To find which of 9 films that contain aluminium reaches a band gap of 0.874 eV within 0.090 eV, calculations with PBEsol in the unnamed plane-wave code are made candidate by candidate.

The mean nearest-neighbour distance of each candidate is known from earlier calculations and is listed below.

```
candidate,crystal structure,film,mean nearest-neighbour distance (Å)
TiAl4Mo(001),C2/m,18.1 Å,2.6408
Al2B3AsN6(11-20),–,"8 Å, As at the surface",1.6085
AlIn2Cu3O6(100),C2/m,5.1 Å,1.8927
NbAl3(100),I4/mmm,5.8 Å,2.6932
AlCo(110),CsCl type,6.0 Å,2.4138
Al3Cu2(010),C2/m,13.1 Å,2.5162
Al2GaIn3N6(010),Cm,14.9 Å,1.9368
Al2Ru(100),Fddd,5.9 Å,2.4634
Al2S3(10-10),R-3c,7.0 Å,2.2571
```

Among films that contain aluminium, a larger mean nearest-neighbour distance has mostly gone with a smaller band gap in earlier results, and this guides the search.

To begin with, AlCo(110) is calculated and yields 0.000 eV. That is too low, so a crystal with a smaller mean nearest-neighbour distance comes next: Al2GaIn3N6(010), whose mean nearest-neighbour distance is 1.9368 Å. It gives 0.742 eV. On a straight line through the two latest results, the target lies near a mean nearest-neighbour distance of 1.8519 Å. Among the remaining candidates, AlIn2Cu3O6(100) (1.8927 Å) is closest and yields 1.073 eV. No crystal was found. According to the guiding rule and the values computed so far, the wanted structure should have a mean nearest-neighbour distance between 1.8927 Å and 1.9368 Å, but no untried candidate has a value in that range. The closest result was the 0.742 eV obtained for Al2GaIn3N6(010).